The question here: at what biaxial strain in the plane normal to [111] does the volume per atom of GaN (zinc blende) reach 12.16 Å³, within 0.03 Å³? We answer it with PBE calculations in the unnamed code. Calculations can be done at -1.67, -1.25, -0.83, -0.42, 0, +0.42, +0.83, +1.25, +1.67, +2.08 and +2.5 % and at no other settings.

Starting at -0.83 %, we obtain 11.61 Å³.

We are too low at the moment. Recall that stretching a crystal usually gives it more volume. Following that, we try -0.42 % next, which gives 11.68 Å³.

Drawing a straight line through the last two results, we expect the target at about +2.39 %. At +2.5 %, the nearest setting we can use, the result is 12.24 Å³.

Going by a straight line through the two latest runs, the target sits at about +2.08 %. We run at +2.08 % and obtain 12.16 Å³.

This is within tolerance: 12.16 Å³ at +2.08 %, found in four runs.